Calculations with GLLB-SC in GPAW are performed on one candidate at a time to find which of 11 crystals that contain silicon has a minimum direct gap of 4.210 eV, within 0.200 eV. Prior to these calculations, the structures were relaxed with PBEsol. The following table gives the mean atomic mass of every candidate, which is known in advance.

```
candidate  structure  mean atomic mass (u)
Si5Ge6Sn          Cm                  57.9
Hf2SiGeO8        I-4                  48.8
Ti3Si3N8          R3                  24.3
BaTlSiH         P3m1                  92.7
Si7Ge8Sn          Pm                  56.0
Si2SnO6         C2/c                  30.1
BeSiAs2        I-42d                  46.7
MgSiP2         I-42d                  28.6
Si5GeC6         P3m1                  23.8
Si5Ge           C2/m                  35.5
SnSiO4      I4_1/amd                  35.1
```

Among crystals that contain silicon, a higher mean atomic mass has been found in earlier results to go mostly with a smaller minimum direct gap, and the selection was guided accordingly.

1. The first candidate is BaTlSiH, for which a minimum direct gap of 0.219 eV is obtained.
2. The value is too low, and Si5Ge6Sn, having a lower mean atomic mass of 57.9 u, is therefore examined. It gives 0.814 eV.
3. This result is too low, so a crystal with a lower mean atomic mass is taken next: MgSiP2, with a mean atomic mass of 28.6 u. It gives 2.376 eV.
4. The result lies below the target. Accordingly, Si5GeC6, whose mean atomic mass of 23.8 u is lower, is calculated next and gives 4.271 eV.

This crystal meets the target within the tolerance and is thus the one being looked for.